Target: a minimum direct gap of 2.454 eV for Sc2GaN3 (P-3m1), to within 0.009 eV, by varying the biaxial strain in the (0001) plane. Calculations were done with r2SCAN in VASP. We can carry out calculations at -1.2, 0, +1.2 and +2.4 %, and at no other settings.

Starting at 0 %, we obtain 2.383 eV. Too low, but a single run gives no direction, so we added a run at +2.4 %. It gives 2.458 eV. Close enough to 2.454 eV, so the search is complete. Between the runs, an exact 2.454 eV corresponds to roughly +2.27 %.